Screening crystals of space group P-62m for a prescribed Young's modulus

Which of 13 crystals of space group P-62m has a Young's modulus of 328.24 GPa, within 10.00 GPa? Candidates are calculated one at a time with PET-MAD-S 1.6 in UPET.

For each candidate, the mean nearest-neighbour distance has been calculated before. These values are summarised in the table that follows.

| candidate | mean nearest-neighbour distance (Å) |
|---|---|
| Ta5NbN6 | 2.08 |
| LiZn5 | 2.66 |
| YAgGe | 2.81 |
| W2MoN3 | 2.18 |
| Mg5Cd | 3.11 |
| Y3SiF5 | 2.31 |
| HfRuC | 2.36 |
| Ta3V7C6 | 2.21 |
| ZrVRu | 2.61 |
| CaMgCuS3 | 2.38 |
| Li5Zn | 2.83 |
| YMgAg | 2.93 |
| CaZrAg2Pb2 | 2.94 |

For crystals of space group P-62m, earlier results link the mean nearest-neighbour distance to the Young's modulus. Those with a larger mean nearest-neighbour distance mostly have a lower Young's modulus. The search makes use of this trend.

For Mg5Cd, the first candidate, the Young's modulus is 53.00 GPa. The value lies below the target. The next choice is CaMgCuS3, with a smaller mean nearest-neighbour distance of 2.38 Å. It gives 17.74 GPa. The rule of thumb fails for CaMgCuS3, whose result moved away from the target. The mean nearest-neighbour distance does not account for everything. Since the value is too low, Ta5NbN6 is taken next for its smaller mean nearest-neighbour distance of 2.08 Å. The result is 442.71 GPa. A linear estimate gives a mean nearest-neighbour distance of about 2.16 Å. Among the remaining candidates, W2MoN3 comes closest at 2.18 Å. It gives 327.89 GPa. The crystal therefore meets the target. No further candidates were examined.